Which of 11 crystals that contain beryllium has an effective hole mass of 0.312 mₑ, within 0.010 mₑ? The effective hole mass is calculated for one candidate at a time, with PBE in VASP 6.6.1.

Values of the band gap from earlier calculations are given below for all candidates.

```
candidate    structure  band gap (eV)
ZnBe3TeSe2S         Cm          1.745
Mg2BeCd2Te5        R3m          1.342
BeCd2HgS4           Pm          1.002
BeCdSn2P4          I-4          0.730
Be5TeS4          I-4m2          1.506
LiBeSb        P6_3/mmc          0.949
Zn3Be2Te3S2         Cm          0.492
CaBe2AsP          C2/m          0.607
KBe2BCl2O3         R32          5.673
LiBeBi          P4/nmm          0.360
Be3Cd4Te6Se        R3m          0.751
```

Among crystals that contain beryllium, a larger band gap has mostly been found together with a larger effective hole mass in earlier results, and the selection was guided accordingly. First, Be5TeS4 is calculated, giving an effective hole mass of 0.459 mₑ. A crystal with a smaller band gap is required, as the last value is too high. LiBeSb, whose band gap is 0.949 eV, yields 0.319 mₑ. The target 0.312 mₑ is thereby met, so this crystal was taken as the one looked for.